Among 11 crystals that contain silver, one with a volume per atom of 10.55 Å³ within 0.50 Å³ is sought. Candidates are calculated one after the other with PBE+D3(BJ) using VASP 6.6.1. Each candidate is listed below together with its mean atomic mass, which is already known.

| candidate | mean atomic mass (u) |
|---|---|
| AgAuICl (Pmm2) | 116.80 |
| AgSn3 (P-3m1) | 116.00 |
| Cu3AgO8 (Amm2) | 35.54 |
| InAgP2O6 (C2) | 38.06 |
| SrGaAg2 (R-3m) | 93.27 |
| Li2Ag4O3 (P-3m1) | 54.82 |
| LuAgNF (R3m) | 78.96 |
| CuAg5Sn6 (P-3m1) | 109.60 |
| In2CdAg2S5 (P3m1) | 71.81 |
| MnAg2SiO4 (P-3m1) | 45.34 |
| GaAgBr4 (C2/m) | 82.87 |

Among crystals that contain silver, a higher mean atomic mass has generally been found to accompany a larger volume per atom in earlier results. The selection of candidates is guided accordingly. Starting with Li2Ag4O3, the calculated volume per atom is 12.52 Å³. To lower the result, a candidate with a lower mean atomic mass is selected, namely MnAg2SiO4 (45.34 u). It yields 12.81 Å³. This departs from the rule of thumb: the result for MnAg2SiO4 lies further from the target, so factors other than the mean atomic mass must also play a part. To lower the result, a candidate with a lower mean atomic mass is selected, namely Cu3AgO8 (35.54 u). It yields 10.62 Å³. This crystal is therefore the one that was sought, and the search ends after three runs.